# Search over biaxial strain in the (0001) plane for a target in-plane stress in Si3SnC4 (P3m1)

For Si3SnC4 (P3m1), the biaxial strain in the (0001) plane was sought at which the in-plane stress equals 6.50 GPa to within 1.00 GPa, using UPET with PET-OMAD-S. Calculations are available only at -3, -1.5, +1.5 and +3 %.

Starting at +3 % gave 12.24 GPa. As the result is too high and more stretching needs more tensile stress, the search was moved accordingly. With +1.5 %, 6.61 GPa was obtained. This is within the tolerance of the target, and the search was ended after two runs.